Screening of films with (100) faces for a chosen band gap

Target: a band gap of 1.71 eV, within 0.10 eV. Candidates: 15 films with (100) faces. Each is calculated in turn with LDA in Quantum ESPRESSO.

The following table gives the mean nearest-neighbour distance of the candidates. These values come from earlier calculations.

\begin{tabular}{lrrr}
\hline
candidate & crystal structure & film & mean nearest-neighbour distance (Å) \\
\hline
HfTiO4(100) & P-42\_1m & 9.3 Å & 1.87 \\
MgZn2O3(100) & C2/m & 13.4 Å & 2.04 \\
Cd2SeS(100) & Pmn2\_1 & 4.2 Å & 2.45 \\
Co4Ru3(100) & C2/m & 12.4 Å & 2.41 \\
Cu2IN(100) & I-4m2 & 5.3 Å & 1.96 \\
GaIn2P3(100) & Imm2 & 8.0 Å & 2.38 \\
TiO2(100) & C2/m & 17.3 Å & 1.83 \\
Ta5VC6(100) & C2/m & 19.8 Å & 2.13 \\
CoHgPd2O4(100) & C2/m & 17.7 Å & 1.93 \\
CrCoAs(100) & P4/nmm & 7.0 Å & 2.34 \\
Ga2O3(100) & C2/m & 17.7 Å & 1.85 \\
BaZrGe2(100) & Pmn2\_1 & 7.8 Å & 2.74 \\
ZrTiO4(100) & I-4m2 & 5.8 Å & 1.88 \\
ZnHgF4(100) & – & 10 Å, F at the surface & 2.05 \\
HfO2(100) & – & 9 Å, Hf at the surface & 2.04 \\
\hline
\end{tabular}

Earlier results for films with (100) faces show a trend. Those with a larger mean nearest-neighbour distance mostly have a smaller band gap. This guides the choice of candidates.

HfTiO4(100) is calculated first. It gives 3.04 eV. Since the value is too high, Ta5VC6(100) follows. Its mean nearest-neighbour distance of 2.13 Å is larger. The calculation gives 0.00 eV. By a straight line through the last two points, the target needs a mean nearest-neighbour distance of about 1.98 Å. Of the remaining crystals, Cu2IN(100) is closest with 1.96 Å. It yields 0.00 eV. The result falls short. The search moves to a smaller mean nearest-neighbour distance. The candidate is ZrTiO4(100), at 1.88 Å. The result is 2.59 eV. A linear estimate from the last two results gives a mean nearest-neighbour distance of about 1.91 Å. The closest remaining candidate is CoHgPd2O4(100), with 1.93 Å. Its result is 0.00 eV. Outcome: no crystal found. Range expected for the mean nearest-neighbour distance: 1.88 Å to 1.93 Å. This range follows from the results so far and the search rule. No untried candidate lies within it. Closest result: 2.59 eV, obtained for ZrTiO4(100). Runs made in total: five runs.